Sought here is the strain along [001] under uniaxial stress at which PdPtSiGe (Pm) attains a density of 10.62 g/cm³, within 0.01 g/cm³, as calculated with r2SCAN in VASP. Calculations can only be run at -2, -1, 0, +1 and +2 %.

The search begins at -2 %, which gives 10.74 g/cm³. It is known that stretching a crystal usually lowers its density. As the current value is too high, the next setting is 0 %, and it gives 10.69 g/cm³. The last two runs, joined by a straight line, point to about +2.8 %. Taking the nearest setting, +2 %, gives 10.62 g/cm³. The target of 10.62 g/cm³ is met within the tolerance, and no further runs are needed.